Among 9 crystals of space group P-43m, the search is for a crystal with a band gap of 2.54 eV, within 0.09 eV, and the candidates are taken one by one and calculated with PBEsol using GPAW.

The table below gives the formation energy of the candidates, taken from earlier calculations.

```
candidate    formation energy (eV/atom)
Si4GeSn3                          0.129
K3Na5S4                          -1.036
SiGe4Sn3                          0.051
Ge3C5                             0.679
Zr3HfSe8                         -1.101
RbK3Na4S4                        -1.011
Mg4TiN4                          -0.641
ZrNF                             -2.530
Li4Ga4SiGe3                      -0.220
```

The choice of candidates is guided by earlier results for crystals of space group P-43m, in which the band gap is mostly smaller where the formation energy is higher. The first crystal calculated is Zr3HfSe8, which gives 0.42 eV. The result lies below the target, so the next candidate should have a lower formation energy. This is ZrNF, whose formation energy is -2.530 eV/atom, and it yields 2.50 eV. With this result, the crystal in question is identified as the one that was sought, after two runs in total.